Of 14 crystals of space group F-43m that contain platinum, one with an elastic constant C12 of 71.2 GPa, within 5.0 GPa, is sought. Each candidate is calculated in turn with PET-OMAD-S in UPET. Values of formation energy from earlier calculations are as follows.

```
candidate,formation energy (eV/atom)
AlAgPtRu,-0.1454
Li2PtSb,-0.6745
MgGaAgPt,-0.3566
GaAgPtRu,-0.0009
LiGaInPt,-0.5393
LiMgPtSn,-0.6850
TaAgPtRu,-0.0954
Li2InPt,-0.5548
Li2GaPt,-0.6389
LiPtRhBi,-0.2311
LiZnPtSn,-0.5370
TiAgPtRu,-0.1990
Li2CdPt,-0.4215
LiGaAuPt,-0.4654
```

Among crystals of space group F-43m that contain platinum, a higher formation energy has mostly gone with a higher elastic constant C12 in earlier results. The choice of candidate follows this trend.

First candidate: GaAgPtRu, with an elastic constant C12 of 180.3 GPa. Too high, so a crystal with a lower formation energy is next: Li2CdPt, with formation energy −0.4215 eV/atom. It gives 73.1 GPa. This crystal is the one sought, and the search ends.